The search covers 10 crystals that contain phosphorus, with the goal of a minimum direct gap of 1.8 eV to within 0.1 eV. Candidates are calculated one by one with r2SCAN as implemented in VASP. The atomic positions and cell shapes were optimized in advance with another method, PBE.

For all candidates, the mean atomic mass is available in advance, as shown below.

```
candidate     structure  mean atomic mass (u)
GaInP2             P3m1                    62
Al3InAsP3          Pmm2                    45
Al2In2SbAs2P         Pm                    73
Al3InAs3P           R3m                    56
Sr3GaPO7         P6_3mc                    40
Ga7Sb4P3           Imm2                    76
Ga5As3P2            R3m                    64
AlGaIn2P4            Pm                    56
AlIn3Sb2P2         Amm2                    85
Ga8AsP7           F-43m                    53
```

Earlier results for crystals that contain phosphorus indicate that the mean atomic mass and the minimum direct gap mostly move in opposite directions. Candidates with a higher mean atomic mass are therefore expected to have a smaller minimum direct gap.

The first calculation is made for Al3InAs3P and yields 1.4 eV. This is too low, so the next candidate should have a lower mean atomic mass: Al3InAsP3, with 45 u. It gives 1.9 eV. This crystal meets the target of 1.8 eV within the tolerance, and the search ends after two runs.